# Finding a crystal with a given density among crystals of two elements

We have 9 crystals of two elements and want the one with a density of 15.08 g/cm³, allowing 0.50 g/cm³. The density is calculated with PBEsol+D3 in GPAW 26.7.0 for one candidate at a time.

Each candidate comes with a known mean atomic mass, shown in this table.

```
candidate    structure  mean atomic mass (u)
CuI        zinc blende                  95.2
PdTe         NiAs type                 117.0
TiAl3       Cu3Au type                  32.2
PtMo3       Cu3Au type                 120.7
CuCl2           P4/mmm                  44.8
MgO2              R-3m                  18.8
WSi2            I4/mmm                  80.0
FePt            P4/mmm                 125.5
MgS           wurtzite                  28.2
```

For crystals of two elements, a higher mean atomic mass mostly goes with a higher density, according to earlier results. This helps us decide which candidate to try.

1. We start with CuI. Its density is 6.13 g/cm³.
2. The value is too low, so we choose FePt, which has a higher mean atomic mass of 125.5 u. The calculation gives 15.88 g/cm³.
3. A linear estimate gives a mean atomic mass of about 123.0 u for the target. The nearest remaining candidate is PtMo3 (120.7 u), which gives 13.61 g/cm³.

This is where the search stops without a match. Going by the results so far and the rule we used to pick candidates, the crystal we want should have a mean atomic mass between 120.7 u and 125.5 u. None of the untried candidates falls in that window. The closest we got was FePt, with 15.88 g/cm³.